The question here concerns TiSiO4 (P2): for what strain along [001] under uniaxial stress is its maximum zone-centre phonon frequency without LO shift equal to 1099 cm⁻¹, within 1 cm⁻¹? I address it with PBEsol, as implemented in the unnamed code. The available data are limited to the settings -3, -1.5, 0, +1.5 and +3 %.

At 0 %, the starting point, the result is 1114 cm⁻¹. That is too high, but from one point alone I cannot tell which direction lowers it. I therefore tried +3 % and obtained 1123 cm⁻¹. The direction was wrong. On the other side, at -3 %, I find 1098 cm⁻¹. With this result inside the tolerance, no further runs are needed. The search took three runs.